A crystal with an ionisation energy of 4.8 eV within 0.1 eV is sought among 8 films that contain tin. The calculations, performed one candidate at a time, employ TPSS in VASP. Structural relaxation preceded the present calculations and was carried out with r2SCAN.

For each candidate, the band gap has been determined in earlier calculations. These values are collected below.

```json
[
  {"candidate": "HfSnO4(100)", "crystal structure": "P2_1/m", "film": "11.3 Å", "band gap (eV)": 2.28},
  {"candidate": "GeSnO4(010)", "crystal structure": "Cmmm", "film": "6.6 Å", "band gap (eV)": 1.59},
  {"candidate": "Sn3TeSe2(100)", "crystal structure": "Immm", "film": "8.7 Å", "band gap (eV)": 0.51},
  {"candidate": "SnO2(110)", "crystal structure": "rutile", "film": "13.5 Å", "band gap (eV)": 1.07},
  {"candidate": "Sn3Te2Se(010)", "crystal structure": "C2/m", "film": "13.1 Å", "band gap (eV)": 0.60},
  {"candidate": "NaSnP(11-20)", "crystal structure": "P6_3mc", "film": "7.9 Å", "band gap (eV)": 1.11},
  {"candidate": "SnPbTeSe(11-20)", "crystal structure": "R3m", "film": "8.8 Å", "band gap (eV)": 0.94},
  {"candidate": "GeSn2Te2Se(11-20)", "crystal structure": "P3m1", "film": "8.5 Å", "band gap (eV)": 0.83}
]
```

Among films that contain tin, previous calculations indicate that a larger band gap generally accompanies a higher ionisation energy, and the selection is made accordingly.

1. For the first candidate, SnO2(110), the calculation yields 7.5 eV.
2. The value lies above the target. The next candidate, Sn3Te2Se(010), has a smaller band gap of 0.60 eV and gives 4.5 eV.
3. The result being too low, the search proceeds to GeSn2Te2Se(11-20), whose band gap of 0.83 eV is larger. It returns 4.8 eV.

With this result, the desired crystal has been found after three runs in total.